We look for the strain along [0001] under uniaxial stress at which the volume per atom of K4SeS (R-3m) reaches 34.52 Å³ within 0.02 Å³, and answer this with PBEsol calculations in Quantum ESPRESSO. Calculations are possible at -1.6, -0.8, 0, +0.8 and +1.6 % and at no intermediate or further settings.

The search begins at 0 %, where the result is 34.42 Å³. So far the result is too low, and stretching a crystal usually gives it more volume. The search therefore continues with +1.6 % and obtains 34.64 Å³. Drawing a straight line through the last two results, we expect the target at about +0.73 %. The nearest setting, +0.8 %, yields 34.53 Å³. With this value inside the tolerance, no further run is needed.

For reference, the table below collects every run from the preceding paragraphs in chronological order.

| strain (%) | volume per atom (Å³) |
|---|---|
| 0 | 34.42 |
| 1.6 | 34.64 |
| 0.8 | 34.53 |